Screening of crystals that contain titanium by density of states near the Fermi level

The task is to find a crystal with a density of states near the Fermi level of 0.54 states/eV per atom, within 0.02 states/eV per atom, among 10 crystals that contain titanium. Calculations run one by one with PBEsol in Quantum ESPRESSO.

The following table gives the volume per atom of each candidate. All values come from earlier calculations.

```
candidate    structure  volume per atom (Å³)
ZrTi2NbN4         P4mm                 10.29
Zr2Ti2NbN5        C2/m                 10.56
TiCrP            P-62m                 12.39
TiNbV2N4          P3m1                 10.76
Ca2TiTaO6         I4/m                 11.61
TiOF              R-3m                  9.86
ScTiCu2           Pmm2                 15.10
Ti2TaC2N          I4mm                 10.11
Ti3CN2          I4/mmm                  9.48
Ti3Co3Si2Ge      P-62m                 12.82
```

Known trend for crystals that contain titanium: volume per atom and density of states near the Fermi level mostly rise together. The choice of candidates follows this. Starting candidate: ScTiCu2, with 0.86 states/eV per atom. The result is above the target. TiCrP has a smaller volume per atom (12.39 Å³) and is tried next. It gives 0.53 states/eV per atom. This crystal fits. The search is complete after two runs.